We look for the thickness of a film with (11-20) faces that brings the band gap of BeSe (wurtzite) to 3.56 eV, within 0.01 eV, calculating each setting with rSCAN in VASP 6.6.1. The crystal structures had been relaxed with PBE before these calculations. We can only run the calculations at 3.7, 7.3, 11 and 14.6 Å.

Run one is at 3.7 Å. It gives 4.26 eV. The value from the first run, made at the extreme setting, is too high. With only one direction left, we take 7.3 Å next. The result is 3.69 eV. We keep going in the same direction, to 11 Å, since the last step did not go far enough. The result is 3.58 eV. The step helped but was too small. A run further along, at 14.6 Å, gives 3.56 eV. This meets the target of 3.56 eV within the tolerance. The search is complete.

All runs so far are collected in the following table, in chronological order.

| thickness (Å) | band gap (eV) |
|---|---|
| 3.7 | 4.26 |
| 7.3 | 3.69 |
| 11 | 3.58 |
| 14.6 | 3.56 |